The task is to find the shear strain between [010] and [100] at which the mean nearest-neighbour distance of Ag7Au2Sn3 (Amm2) reaches 2.8545 Å, within 0.0009 Å. PET-OMAD-S calculations in UPET 0.3.1 provide the answer. The available runs cover 0, +1.2, +2.4 and +3.6 % and no settings in between.

We start at 0 % and obtain 2.8724 Å. The search opens at the extreme end of the range, and the result there is too high. That leaves settings on one side only. We run +2.4 % next and obtain 2.8625 Å. From the last two runs, a linear estimate gives about +4.3 %. The closest setting is +3.6 %, and it gives 2.8539 Å. The result lies within the tolerance, which ends the search after three runs.